We seek the biaxial strain in the (0001) plane at which Cd3Hg2Se2S3 (R3m) has a density of 6.29 g/cm³, to within 0.01 g/cm³, and we use PET-MAD-S 1.6+D3(BJ) in UPET 0.3.1 to find it. Our calculations admit no settings other than -1.5, -1, -0.5 and 0 %.

The first run, at 0 %, gives 6.19 g/cm³. The value so far is too low. Since stretching a crystal usually lowers its density, the next run moves to −1 %, which gives 6.26 g/cm³. The last two runs, joined by a straight line, point to roughly −1.43 %. We choose −1.5 %, the nearest available setting, and find 6.29 g/cm³. With this value inside the tolerance, the search stops. It takes three runs in all.